Search among crystals of space group P2_1/c for a target band gap

Objective: identify which of 10 crystals of space group P2_1/c has a band gap of 1.810 eV, within 0.200 eV. The band gap is calculated for one candidate at a time with PBE in Quantum ESPRESSO 7.5. Prior to these calculations, all structures were relaxed with PBEsol. The following table gives the mean atomic mass of every candidate, which is available in advance.

```
candidate  mean atomic mass (u)
Ca2GeO4                   30.97
KLa2TaO6                  59.39
CsHSeO4                   39.55
HfMoO4                    56.41
PtSeS                    102.04
K2Cd2O3                   50.14
TaNO                      70.32
ZrO2                      41.07
PdPtSe4                  102.90
PdSeS                     72.48
```

The choice is guided by earlier results for crystals of space group P2_1/c: in these, the band gap is mostly smaller where the mean atomic mass is higher.

The first candidate is CsHSeO4. Its band gap is 3.959 eV. Above target. Selecting a higher mean atomic mass: TaNO, mean atomic mass 70.32 u, result 1.941 eV. The value lies within the tolerance around the target of 1.810 eV, so this crystal is the one sought.